## Adjustment of the thickness of a film with (100) faces to reach a chosen minimum direct gap for K2PtH4 (I4/mmm)

Target: a minimum direct gap of 3.08 eV for K2PtH4 (I4/mmm), within 0.03 eV. The setting varied is thickness of a film with (100) faces, and each run is carried out with PBEsol in VASP. Runs are possible at 5.7, 8.5, 11.3 and 14.2 Å and at no other setting.

The first run, at 8.5 Å, gives 2.75 eV. Since the value is too low and one run gives no sense of direction, 11.3 Å is tried next. The result is 2.62 eV.

Since the result moved away from the target, 5.7 Å, on the opposite side, is tried next and gives 3.08 eV. This meets the target of 3.08 eV within the tolerance, which concludes the search.